**Selecting among crystals that contain aluminium by heat capacity at 300 K**

Among 16 crystals that contain aluminium, one with a heat capacity at 300 K of 11.13 J/(K·mol of atoms) is wanted, to within 0.30 J/(K·mol of atoms). The heat capacity at 300 K is obtained for each candidate in turn with PET-OMAD-S, using UPET. For every candidate, the mean atomic mass is known in advance:

\begin{tabular}{lr}
\hline
candidate & mean atomic mass (u) \\
\hline
AlAg (R-3m) & 67.4 \\
ScAlRh2 (P4/mmm) & 69.4 \\
TiAl3 (Cmmm) & 32.2 \\
Al3PtRhIr (P4mm) & 95.2 \\
Al2InSbP2 (P3m1) & 58.7 \\
Al2PN (R-3m) & 24.7 \\
NbAl3 (I4/mmm) & 43.5 \\
AlB3N4 (P-43m) & 14.4 \\
Ti3AlB (Pm-3m) & 36.3 \\
AlPS4 (I-4) & 31.0 \\
AlB3As4 (P-43m) & 44.9 \\
AlGaInSb3 (Imm2) & 96.1 \\
Al2CdSe4 (I-4) & 68.9 \\
GaAlN2 (R-3m) & 31.2 \\
AlB3P4 (P-43m) & 22.9 \\
Al2Ru (I4/mmm) & 51.7 \\
\hline
\end{tabular}

For crystals that contain aluminium, previous results indicate that the mean atomic mass and the heat capacity at 300 K tend to rise together, a higher mean atomic mass mostly accompanying a higher heat capacity at 300 K. The next candidate is chosen with this in mind. First, Ti3AlB is calculated, giving a heat capacity at 300 K of 20.70 J/(K·mol of atoms). Too high, so the search moves to a lower mean atomic mass. AlB3N4, at 14.4 u, yields 11.18 J/(K·mol of atoms). The search therefore ends here, after two runs, with this crystal as the answer.